Using PBEsol in VASP, we search for the share of Gd replaced by Y at which the net spin moment per atom of GdScO3 (Pnma) equals 0.36 μB within 0.05 μB. The settings you can choose from are 0, 25, 50 and 75 %, and nothing in between can be run.

The calculation at 25 % comes out at 1.05 μB. The result is too high, but a single run cannot tell us which way to move. A second run at 50 % gives 0.70 μB. From a straight line through the last two points, the target should lie near 74 %. The closest setting we can use is 75 %, and there the result is 0.35 μB. The result is within the tolerance, and the search is finished after three runs.